**Electron affinity across films that contain indium: finding a crystal with a set value**

Using SIESTA and PBEsol+D3(BJ), the electron affinity of 9 films that contain indium is calculated candidate by candidate until one reaches 4.23 eV within 0.07 eV. Earlier calculations give the following values of mean nearest-neighbour distance for the candidates.

```
candidate      crystal structure                    film  mean nearest-neighbour distance (Å)
InSb(110)                      –  9 Å, Sb at the surface                                 2.82
In2SbP(110)                    –   9 Å, P at the surface                                 2.64
In2PBr(100)               Pmn2_1                   4.1 Å                                 2.64
In2SbAs(110)                   –  9 Å, As at the surface                                 2.71
In2S3(11-20)                R-3c                   9.9 Å                                 2.53
AlInP2(11-20)                R3m                   4.0 Å                                 2.37
AlIn2Sb3(100)              I-4m2                   9.2 Å                                 2.74
In2O3(0001)                 R-3c                   9.6 Å                                 2.10
In3SbP2(010)                Imm2                  12.9 Å                                 2.58
```

For films that contain indium, a larger mean nearest-neighbour distance mostly goes with a smaller electron affinity, as earlier results show. We use this to choose.

A first calculation on In2SbAs(110) returns 3.97 eV.

As the value falls short of the target, the next candidate should have a smaller mean nearest-neighbour distance. This is In2SbP(110), at 2.64 Å, which gives 4.22 eV.

Here we have found the crystal in question, and no further run is needed.